Which biaxial strain in the (001) plane brings the volume per atom of Ba2Mn2BiSb3 (Immm) to 31.02 Å³? We accept results within 0.10 Å³. Each run is done with VASP 6.6.1 at the PBE level. Only the settings -3, -1.5, 0, +1.5 and +3 % are available for runs.

The search begins at 0 %, with a result of 31.32 Å³.

The search stands at a value that is too high. It is known that stretching a crystal usually gives it more volume. Following that, the next setting is −1.5 %. It gives 30.79 Å³.

No setting reaches the target of 31.02 Å³. The results for −1.5 % and 0 % lie on either side of it. Neither is within the tolerance. The closest is −1.5 %, with 30.79 Å³. A straight line between the two results reaches the target at about −0.8 %.